I search for the pressure at which the lattice thermal conductivity at 300 K of ZnBeS2 (P-4m2) comes to 32 W/(m K), accepting a deviation of 1 W/(m K). Each run is a PET-OMat-S calculation in UPET. I can only carry out calculations at 0, 1.5, 3 and 6 GPa and at no other setting.

Starting at 0 GPa, I get 24 W/(m K). I began with the setting at the end of the range. The value there is too low, so the remaining candidates all lie on one side, and I continue with 1.5 GPa, which gives 26 W/(m K).

I draw a straight line through the last two results. It meets the target near 6.0 GPa, so I run at 6 GPa, the closest setting, and get 32 W/(m K). This is within the tolerance, so the search ends here after three runs.

Here is the full list of runs, kept in the order I ran them.

```
pressure (GPa),lattice thermal conductivity at 300 K (W/(m K))
0,24
1.5,26
6,32
```